The exercise asked which of 10 crystals that contain tantalum had a maximum zone-centre phonon frequency without LO shift of 377 cm⁻¹, within 20 cm⁻¹. The maximum zone-centre phonon frequency without LO shift was calculated with SevenNet-l3i5 in SevenNet, one candidate at a time. The mean atomic mass of each candidate was already known and was listed in the table below.

```
candidate,structure,mean atomic mass (u)
ZrHfTa2O8,P-4m2,63.3
LaTaSi2O8,I-4m2,42.0
TaNbP2,Pmma,84.0
Sr2ScTaO6,Pmm2,49.7
TaPb2AsO6,Fm-3m,76.6
ScTaPb2O6,Amm2,73.6
HfTaSi,Pnma,129.2
LaTa2CuO7,I-4m2,61.5
NaLaTa2O6,P4/mmm,62.0
TaNb2CO2,Cm,68.5
```

Among crystals that contain tantalum, earlier results showed that the maximum zone-centre phonon frequency without LO shift was mostly lower where the mean atomic mass was higher. The search followed this trend.

Starting with TaNb2CO2, we found a maximum zone-centre phonon frequency without LO shift of 662 cm⁻¹. The last value exceeded the target, so TaNbP2, with its higher mean atomic mass of 84.0 u, was calculated next, giving 374 cm⁻¹. This crystal met the target within the tolerance, and the search ended after two runs.